## Selecting from crystals of space group Pm that contain nitrogen by band gap

The task is to find, among 11 crystals of space group Pm that contain nitrogen, a crystal with a band gap of 2.739 eV, within 0.100 eV. The band gap is computed for one candidate after another, using r2SCAN in the unnamed plane-wave code. For all candidates, the mean atomic mass is known in advance. The values are as follows.

```
candidate      mean atomic mass (u)
Al5GaIn2As5N3                 53.18
ZrSi2Ge3N8                    34.10
Ge3Sn3N8                      49.01
Sc4AlGaIn4N10                 43.79
Al5In3N8                      36.96
Si3Ge3N8                      29.59
TaWCN                         97.70
MgGaInSnN4                    47.95
Nb2CN                         52.96
Hf5WMo2N8                     86.27
GeSn5N8                       55.59
```

We can use a trend found in earlier results for crystals of space group Pm that contain nitrogen. In these crystals, the band gap is mostly smaller where the mean atomic mass is higher. That guides our choice.

A first calculation for GeSn5N8 yields a band gap of 0.693 eV.

That value is too low. A lower mean atomic mass should help, so we try Si3Ge3N8 (29.59 u). The result is 3.871 eV.

The linear estimate gives a mean atomic mass of 38.85 u. The best match left is Al5In3N8, at 36.96 u. The calculation gives 2.058 eV.

From the last two points, a straight line predicts a mean atomic mass of roughly 34.19 u. The nearest remaining crystal is ZrSi2Ge3N8, with 34.10 u. It yields 2.787 eV.

The result agrees with the target 2.739 eV within the tolerance. The search ends with this crystal after four runs.